This memo reports a search among 13 films with (11-20) faces for one with an electron affinity of 3.814 eV, to within 0.080 eV. Candidates are calculated one after another with PBEsol using Quantum ESPRESSO.

Earlier calculations give the band gap for every candidate, as listed below.

```
candidate         crystal structure   film  band gap (eV)
MgTiBi2O6(11-20)                R-3  5.6 Å           3.11
NaScO2(11-20)                  R-3m  9.4 Å           3.12
AlInAsP(11-20)                  R3m  8.2 Å           1.23
MgZnPI(11-20)                  P3m1  8.5 Å           1.58
ZnCd3Se4(11-20)                P3m1  4.2 Å           2.25
SnPbTeSe(11-20)                 R3m  8.8 Å           0.72
AlBPN(11-20)                   P3m1  9.5 Å           1.52
CdSiN2(11-20)                   R3m  9.4 Å           0.39
Al5As4P(11-20)                  R3m  4.0 Å           1.91
SrCdF4(11-20)                  R-3m  4.0 Å           4.43
MgZn3CdS5(11-20)                R3m  5.8 Å           2.46
Al3GaSb4(11-20)                 R3m  4.4 Å           1.28
TaAgO3(11-20)                  R-3c  8.2 Å           1.84
```

As earlier results for films with (11-20) faces show, a larger band gap usually means a smaller electron affinity. Candidates are chosen with this in mind.

1. Run 1: TaAgO3(11-20), with 4.020 eV.
2. With the result too high, the search moves to ZnCd3Se4(11-20), whose band gap is 2.25 eV, a larger value. It yields 3.691 eV.
3. A straight line through the last two results puts the target at a band gap of about 2.10 eV. Of the remaining candidates, Al5As4P(11-20) comes nearest (1.91 eV), and it gives 3.813 eV.

That matches the target of 3.814 eV, and the search ends after three runs.